Screening crystals of space group C2/m for a target effective electron mass

Among 10 crystals of space group C2/m, I look for one whose effective electron mass is 0.26 mₑ within 0.04 mₑ. Each candidate gets its own PBEsol calculation in CP2K. For the structures, I used the result of a relaxation with r2SCAN done before these runs. The minimum direct gap of each candidate is known from earlier calculations and is listed below.

| candidate | minimum direct gap (eV) |
|---|---|
| In2O3 | 0.802 |
| Na2TaO3 | 0.898 |
| CdSnO3 | 0.677 |
| ZrPtSn2S8 | 0.763 |
| LaScO3 | 3.066 |
| Lu2ScAlO6 | 3.793 |
| HfCdO3 | 2.835 |
| TaAlO4 | 4.456 |
| ZrHf2GeO8 | 2.276 |
| HfMoN2O2 | 1.030 |

For crystals of space group C2/m, earlier results link a larger minimum direct gap to a larger effective electron mass in most cases. I pick candidates with this in mind.

My first run is for LaScO3, and the result is 1.00 mₑ.

Too high, so I move to a smaller minimum direct gap and pick HfMoN2O2 (1.030 eV). The result is 0.71 mₑ.

That is too high, so I take a crystal with a smaller minimum direct gap next: ZrPtSn2S8, whose minimum direct gap is 0.763 eV. It gives 0.40 mₑ.

The result is above the target. Next is CdSnO3, with a smaller minimum direct gap of 0.677 eV, which gives 0.18 mₑ.

After four runs, I stopped the search at this point. The results so far and the rule guiding the search place the wanted crystal at a minimum direct gap between 0.677 eV and 0.763 eV, yet none of the candidates I have not tried falls in that interval. The closest result was that of CdSnO3, at 0.18 mₑ.